Finding the biaxial strain in the (0001) plane that gives Co7Ir (P-6m2) a chosen density

For Co7Ir (P-6m2), we look for the biaxial strain in the (0001) plane at which the density comes to 10.904 g/cm³, within 0.030 g/cm³. Each run is a calculation with PET-OMat-S in UPET. Calculations are available only at the following settings: -1.5, 0, +1.5 and +3 %.

At +1.5 %, the first calculation gives 10.685 g/cm³. The value so far is too low. Since stretching a crystal usually lowers its density, the next setting should lie on the side this indicates, so we try 0 %. It gives 10.906 g/cm³. This is within the tolerance of the target, so the search ends here. Interpolated between the runs, the value would equal 10.904 g/cm³ at about +0.01 %.